Which of 13 crystals of space group P4/nmm has an effective hole mass of 0.38 mₑ, within 0.06 mₑ? To find out, the effective hole mass is calculated with PBEsol in VASP for one candidate at a time. For each candidate, the minimum direct gap is already known from earlier calculations, and we list it below.

```
candidate,minimum direct gap (eV)
CaHfN2,1.673
LaCuSO,1.573
RbMgBi,0.423
KCaBi,1.107
KMnSb,0.666
CsMnSb,0.612
Na2InH4IO4,3.116
BaZrN2,0.938
PbIF,1.802
NaLaSO,3.157
BaAuSF,0.506
RbNaO,0.957
LaTeF,0.446
```

We know from earlier results that, within crystals of space group P4/nmm, a larger minimum direct gap usually comes with a larger effective hole mass, and we let this guide the choice.

We begin with NaLaSO, whose effective hole mass comes out at 0.75 mₑ.

This is too high, so the next candidate should have a smaller minimum direct gap. We take Na2InH4IO4, with a minimum direct gap of 3.116 eV, and obtain 1.17 mₑ.

For Na2InH4IO4 the value has moved the wrong way, although the minimum direct gap suggested otherwise. This is a reminder that the minimum direct gap is only a rough guide, and the search continues. To bring the value down, the next candidate is PbIF, with a smaller minimum direct gap, namely 1.802 eV. Its result is 0.85 mₑ.

We are above the target, so a crystal with a smaller minimum direct gap comes next. For KCaBi, with 1.107 eV, the value is 2.02 mₑ.

Contrary to the rule of thumb, KCaBi takes us further from the target. The minimum direct gap evidently does not decide the matter alone, and we continue. Since the value is too high, we choose LaTeF, which has a smaller minimum direct gap of 0.446 eV. The calculation yields 0.38 mₑ.

This crystal therefore meets the target of 0.38 mₑ within the tolerance, and the search ends after five runs.